# Search over biaxial strain in the (001) plane for a target Fermi velocity in Hf2Cu (I4/mmm)

For Hf2Cu (I4/mmm), we vary the biaxial strain in the (001) plane until the Fermi velocity matches 3.647 ×10⁵ m/s within 0.020 ×10⁵ m/s. All runs use r2SCAN+SOC in the unnamed code. Before computing these values, we optimize the structures with r2SCAN. The available settings are limited to -1.6, -0.8, 0, +0.8 and +1.6 %.

A first run at 0 % gives a value of 3.794 ×10⁵ m/s.

This is too high, and a single run does not show which way to go, so we add a run at +1.6 %. It gives 3.650 ×10⁵ m/s. The search therefore ends after two runs, since the result falls within the tolerance.